# The density of Al2Ga4P3N3 (P3m1) as a function of pressure

The aim is to find the pressure that brings the density of Al2Ga4P3N3 (P3m1) to 4.585 g/cm³, to within 0.010 g/cm³. Calculations use LDA in CP2K 2026.2. We can run at 0, 3, 6 and 9 GPa only.

At 0 GPa, the first result is 4.297 g/cm³. So far the result is too low. Given that pressure raises the density, 3 GPa is the natural next step, and it gives 4.402 g/cm³. A straight line through the last two runs reaches the target at about 8.2 GPa. The nearest available setting is 9 GPa, which gives 4.590 g/cm³. That is close enough to the target of 4.585 g/cm³, and the search stops here.